### A crystal with a target mean nearest-neighbour distance among crystals that contain silicon

To find which of 9 crystals that contain silicon comes within 0.02 Å of a mean nearest-neighbour distance of 2.65 Å, I ran PET-OMat-S in UPET for one candidate at a time.

Below is the mean atomic mass of each candidate, which is already known.

```
candidate,mean atomic mass (u)
NbSiCN (R3m),36.8
SiGe (zinc blende),50.4
HfTaSiGe (Pmn2_1),115.0
ZrNbSi2 (Immm),60.1
SiGeN2O (Cm),28.9
Ta2Si3Ge3C2 (R3m),68.8
RuWSi (P-62m),104.3
Zn2CdCo6Si3 (Cmmm),56.8
Ti3NiSi8 (Pm-3m),35.6
```

Earlier results for crystals that contain silicon show that those with a higher mean atomic mass mostly have a larger mean nearest-neighbour distance. I used this to choose the candidates.

The first candidate is Zn2CdCo6Si3, with a mean nearest-neighbour distance of 2.41 Å.

Below the target. Ta2Si3Ge3C2 has a higher mean atomic mass, 68.8 u, and gives 2.18 Å.

Contrary to expectation from mean atomic mass, the result for Ta2Si3Ge3C2 lies further from the target. The search continues with another candidate. Since the value is too low, the next choice is HfTaSiGe, whose mean atomic mass is higher at 115.0 u. The result is 2.63 Å.

This is the crystal in question. The search is finished after three runs.